Searching crystals that contain niobium for a crystal with the density of states near the Fermi level I need

The aim is to find, among 15 crystals that contain niobium, a crystal whose density of states near the Fermi level is 1.457 states/eV per atom to within 0.040 states/eV per atom. Each candidate is calculated in turn with r2SCAN using the unnamed plane-wave code.

Here are the values of volume per atom for the candidates, all from earlier calculations:

| candidate | volume per atom (Å³) |
|---|---|
| NbRu (WC type) | 15.7 |
| HfNbMo2N4 (P2/m) | 10.6 |
| Nb3In (Pm-3n) | 18.7 |
| TiNbVN3 (I4mm) | 9.7 |
| Nb3Ag (P2/m) | 17.8 |
| HfTiNb3Ru5 (Pm) | 15.7 |
| Nb3Cu2 (I4/mmm) | 15.6 |
| Ti3NbN4 (Pm-3m) | 9.8 |
| NbVRu2N4 (Cm) | 9.9 |
| ZrNb3CN3 (Amm2) | 11.3 |
| ZrNb2C3 (P-3m1) | 11.8 |
| TiNbO4 (P-4m2) | 10.3 |
| Ta2Nb3C5 (R-3m) | 11.2 |
| NbPt3 (Cu3Au type) | 15.7 |
| NbW2CN2 (Cm) | 10.5 |

Since earlier results for crystals that contain niobium show that a larger volume per atom mostly comes with a higher density of states near the Fermi level, that relation is used to decide which candidate to try.

First up is Nb3Cu2, with a result of 0.586 states/eV per atom. Being too low, this calls for a candidate with a volume per atom that is larger. Nb3In, at 18.7 Å³, gives 1.478 states/eV per atom. This is the one we were after, which ends the search after two runs.